Screening crystals that contain mercury for a target Young's modulus

The goal is a crystal with a Young's modulus of 45.65 GPa, within 0.70 GPa, from a pool of 10 crystals that contain mercury. Calculations with Stillinger-Weber, run in LAMMPS, check the candidates one by one.

Earlier calculations supply one number per candidate, the mean nearest-neighbour distance:

| candidate | mean nearest-neighbour distance (Å) |
|---|---|
| Zn2HgTe2Se (Imm2) | 2.5891 |
| ZnCd2Hg2Te5 (Imm2) | 2.7565 |
| Hg3TeS2 (P3m1) | 2.5746 |
| Cd2Hg2TeSe3 (Pm) | 2.6466 |
| ZnHg2SeS2 (Cm) | 2.4421 |
| Cd2HgTe2S (Imm2) | 2.6807 |
| Zn2Cd3Hg5Te10 (P1) | 2.7374 |
| Hg5Te4S (Imm2) | 2.6918 |
| Cd2HgSeS2 (P3m1) | 2.5431 |
| Cd3HgTe3Se (R3m) | 2.7324 |

Earlier results for crystals that contain mercury show that those with a larger mean nearest-neighbour distance mostly have a lower Young's modulus. This guides the choice of the next candidate.

First up is Cd2HgTe2S, which gives 55.09 GPa.

The value is above the target, so the next choice is ZnCd2Hg2Te5, with a larger mean nearest-neighbour distance of 2.7565 Å, and it gives 46.22 GPa.

This is the crystal the search was looking for, found after two runs.